# Setting the band gap of AlGa2AsP2 (P3m1): a search over biaxial strain in the (0001) plane

Search over biaxial strain in the (0001) plane for AlGa2AsP2 (P3m1). Goal: band gap 1.52 eV ± 0.02 eV. Each run uses HSE06@PBE in GPAW. Before these calculations, all structures had been relaxed with PBE. The available settings are limited to -3.6, -2.4, -1.2 and 0 %.

At 0 % the result is 1.97 eV. Run one sat at the edge of the available settings and came out too high. With one side left to search, -1.2 % is next. Result: 1.89 eV. The step was in the right direction but too small. At -2.4 %, further along, the result is 1.73 eV. The last two runs, joined by a straight line, put the target near -4.0 %. The run at -3.6 %, the closest setting available, gives 1.53 eV. The target is 1.52 eV, and this result is within tolerance. The search ends after four runs.

The table gives every run in chronological order.

| strain (%) | band gap (eV) |
|---|---|
| 0 | 1.97 |
| -1.2 | 1.89 |
| -2.4 | 1.73 |
| -3.6 | 1.53 |